To find at which biaxial strain in the (100) plane the density of GeO2 (rutile) comes to 5.825 g/cm³, within 0.010 g/cm³, we ran calculations with optB86b-vdW in VASP. The available settings are limited to 0, +1.5, +3 and +4.5 %, and no runs are possible between or beyond them.

We start at 0 %, which gives 6.074 g/cm³. With the result too high, the choice of the next setting follows from the fact that stretching a crystal usually lowers its density. Running +1.5 % gives 5.996 g/cm³. A linear estimate from the last two runs puts the target at about +4.8 %. We run the nearest available setting, +4.5 %, and get 5.831 g/cm³. This meets the tolerance, and no further runs are needed.